The aim is to identify the pressure for which the mean nearest-neighbour distance of Ni2Ge (P6_3/mmc) equals 2.3897 Å to within 0.0040 Å. This is addressed by calculations with GPAW 26.7.0 at the PBE level. Runs can be carried out at 0, 5, 10, 15 and 20 GPa and at no other settings.

The first calculation, at 0 GPa, gives 2.3995 Å. Because pressure usually brings the atoms closer together, and the current value is too high, the search was moved to 10 GPa. There, 2.3596 Å was obtained. Since the results at 0 GPa and 10 GPa bracket the target, an intermediate setting, 5 GPa, is chosen. It yields 2.3782 Å. The search was ended without a match. Although 2.3897 Å lies between the results of 0 GPa and 5 GPa, adjacent in the set of available settings, both deviate by more than the tolerance. The nearest value, 2.3995 Å, was obtained with 0 GPa, and interpolation places the target at about 2.3 GPa.